### Matching a set volume per atom within a group of crystals that contain gallium

We look among 10 crystals that contain gallium for a volume per atom of 28.5 Å³ within 0.6 Å³, calculating one candidate after another with SevenNet-0 in SevenNet. Candidates with their known mean atomic mass:

\begin{tabular}{lrr}
\hline
candidate & structure & mean atomic mass (u) \\
\hline
Ga2In2SbAsP2 & Pmm2 & 78.46 \\
AlGa2As2P & Imm2 & 57.87 \\
KGaF4 & I4/mcm & 30.80 \\
Cs2GaAgF6 & Fm-3m & 55.74 \\
Ga2In3P5 & R3m & 63.88 \\
AlGa2P3 & I-4m2 & 43.23 \\
YAl2GaO6 & R32 & 30.86 \\
Sc2GaIn3N6 & P4mm & 49.01 \\
AlGa2Sb2As & Imm2 & 80.81 \\
Ga2In2SbAs3 & Pm & 89.45 \\
\hline
\end{tabular}

For crystals that contain gallium, earlier results link a higher mean atomic mass mostly to a larger volume per atom. The next candidate is picked accordingly.

For Ga2In2SbAsP2, tried first, the volume per atom comes out at 26.4 Å³. The result is too low. Ga2In2SbAs3, with the higher mean atomic mass of 89.45 u, follows and gives 28.1 Å³. So this crystal is the one sought.